Runs with r2SCAN in GPAW 26.7.0 are used to locate the pressure at which the lattice parameter a of SiO2 (P6_3/mmc) equals 5.2515 Å, within 0.0040 Å. The calculations can be done at 0, 2, 4 and 6 GPa and at no other settings.

Run 1, at 4 GPa, gives 5.2218 Å.
With the value too low, 2 GPa is taken next, since pressure usually shortens the lattice parameters. Obtained: 5.2420 Å.
Same direction, further: run at 0 GPa, giving 5.2634 Å.
0 GPa and 2 GPa are adjacent settings. The target 5.2515 Å lies between their results, but neither is within tolerance. Closest: 2 GPa, with 5.2420 Å. Linear interpolation between the two reaches the target at about 1.1 GPa.